## Search among films that contain gallium for a target work function

To identify which of 13 films that contain gallium had a work function of 4.823 eV within 0.050 eV, the candidates were calculated individually with PBEsol in VASP.

Previously calculated values of the mean nearest-neighbour distance for the candidates were as follows.

```
candidate        crystal structure                     film  mean nearest-neighbour distance (Å)
Al2GaSb2As(010)               Imm2                    6.4 Å                                2.549
Y2Ga3Sn3(111)                    –  11 Å, Ga at the surface                                2.987
Ti3Al2Ga(100)                 C2/m                    4.2 Å                                2.681
LaGaCu(11-20)                    –   8 Å, Cu at the surface                                2.625
Ga2Pb3Bi5(110)                   –  12 Å, Ga at the surface                                3.270
GaBi(110)              zinc blende                   13.4 Å                                2.733
Ta2GaC(10-10)                    –   8 Å, Ga at the surface                                2.276
GaNi2Bi(010)                Pmc2_1                   12.0 Å                                2.427
GaInBiSb(11-20)                R3m                    6.8 Å                                2.739
MgMn2GaGe2(001)                  –  13 Å, Ga at the surface                                2.571
Ti3AlGaGe(100)                   –   8 Å, Ge at the surface                                2.751
V4GaS8(001)                  F-43m                   14.4 Å                                2.268
AlGaNi2(110)               Heusler                    4.1 Å                                2.466
```

The choice of candidates was guided by earlier results for films that contain gallium, in which the work function was mostly smaller where the mean nearest-neighbour distance was larger.

The search began with V4GaS8(001), which gave a work function of 5.251 eV. To lower the result, a candidate with a larger mean nearest-neighbour distance was selected, namely AlGaNi2(110) (2.466 Å). It gave 4.855 eV. This result identified the crystal that had been sought, after two runs.